Using PBEsol in VASP 6.6.1, the elastic constant C11 is calculated for candidates from a set of 9 crystals that contain calcium, one after another, until one reaches 109 GPa within 6 GPa.

Earlier calculations give the formation energy of each candidate, as listed in the following table.

```
candidate           formation energy (eV/atom)
CaPd (CsCl type)                       -0.6073
CaAs2C (R-3m)                           0.3133
CaBe2N2 (P-3m1)                        -1.1527
CaPbO3 (R-3)                           -1.8797
BaCaLi2Bi2 (P-3m1)                     -0.8741
CaLiSb (P4/nmm)                        -0.9428
Ca4Sb2O (I4/mmm)                       -1.6824
CaSnPbCl6 (P312)                       -1.5163
CaHg2Sb2 (P-3m1)                       -0.3288
```

Earlier results for crystals that contain calcium indicate that the formation energy and the elastic constant C11 mostly move in opposite directions. Candidates with a higher formation energy are therefore expected to have a lower elastic constant C11. The first candidate is CaAs2C, whose elastic constant C11 comes out as 31 GPa. The value falls short of the target. The next choice is CaHg2Sb2, which has a lower formation energy of -0.3288 eV/atom, and the calculation gives 70 GPa. The last two results, joined by a straight line, indicate a formation energy of about -0.9709 eV/atom. The next candidate is therefore CaLiSb, whose formation energy of -0.9428 eV/atom is closest, and the calculation gives 87 GPa. Drawing a straight line through the two most recent results points to a formation energy near -1.7374 eV/atom. Among the crystals left, Ca4Sb2O, at -1.6824 eV/atom, is nearest, and its result is 111 GPa. That result is within the tolerance, so this is the crystal that was sought.